We determine the biaxial strain in the (0001) plane at which the volume per atom of NaLiS2 (P3m1) reaches 20.048 Å³ within 0.030 Å³, using PBE calculations in Quantum ESPRESSO. Calculations are available only at the following settings: 0, +0.5, +1 and +1.5 %.

The first run, at 0 %, gives 19.878 Å³. It is known that stretching a crystal usually gives it more volume. As the value so far is too low, the search moves to +0.5 %, which gives 20.052 Å³. As this is within tolerance of the target value, no further runs are needed. Interpolating between the calculated points, 20.048 Å³ is reached at about +0.489 %.